The question addressed here is which of 9 crystals of space group P3m1 has a band gap of 1.33 eV, within 0.10 eV. The band gap is calculated for one candidate at a time with WC in SIESTA. The calculations rest on crystal structures obtained beforehand by relaxation with LDA.

The candidates and their known values of the mean atomic mass are presented in the following table.

| candidate | mean atomic mass (u) |
|---|---|
| NbW2C2N | 83.10 |
| AlGa2N3 | 34.74 |
| ScGa2N3 | 37.74 |
| Ga2InN3 | 49.38 |
| Ga2SbN3 | 50.54 |
| Ga2BiN3 | 65.07 |
| MgZn3O4 | 35.56 |
| ZrHf2Nb3N6 | 67.58 |
| AlGa2P3 | 43.23 |

The choice of candidates rests on earlier findings for crystals of space group P3m1, according to which their mean atomic masses and band gaps mostly vary in opposite directions.

For ScGa2N3, the first candidate, the band gap is found to be 2.41 eV.

This result is too high, so a crystal with a higher mean atomic mass is taken next: Ga2SbN3, whose mean atomic mass is 50.54 u. It gives 0.00 eV.

Joining the last two results by a straight line indicates a mean atomic mass of roughly 43.48 u for the target. The nearest remaining candidate is AlGa2P3 (43.23 u), which gives 1.41 eV.

Accordingly, this is the crystal sought, and no further candidates need to be examined.